Finding a crystal with a set mean nearest-neighbour distance among crystals that contain carbon

The question in this part is which of 12 crystals that contain carbon has a mean nearest-neighbour distance of 2.252 Å, within 0.030 Å, where the mean nearest-neighbour distance is calculated for one candidate at a time with rev-vdW-DF2 in Quantum ESPRESSO.

Each candidate is listed below together with its mean atomic mass, which was known in advance.

| candidate | mean atomic mass (u) |
|---|---|
| Ta2Ge2SnC (P3m1) | 106.31 |
| SnC (P3m1) | 65.36 |
| Se2C (P6_3/mmc) | 56.65 |
| TaC (rock salt) | 96.48 |
| CO2 (Pnma) | 14.67 |
| Ti4TeSe3C2 (Amm2) | 58.00 |
| GePb4C3 (R3m) | 117.18 |
| LiC12 (P6/mmm) | 11.62 |
| Se2C (CdI2 type) | 56.65 |
| AgAuB2C2 (P-3m1) | 58.41 |
| CrAlC (R-3m) | 30.33 |
| Ge3Sn4Pb4C5 (P3m1) | 98.85 |

Among crystals that contain carbon, previous results suggest that when the mean atomic mass is higher, the mean nearest-neighbour distance is mostly larger too, so this relation was used to select candidates. The first candidate is AgAuB2C2, whose mean nearest-neighbour distance comes out as 1.970 Å. The result is too low, which points to a higher mean atomic mass. The next candidate is therefore TaC, with a mean atomic mass of 96.48 u, and it gives 2.231 Å. This value is sufficiently close to the target, so this crystal is the one the search was aiming for.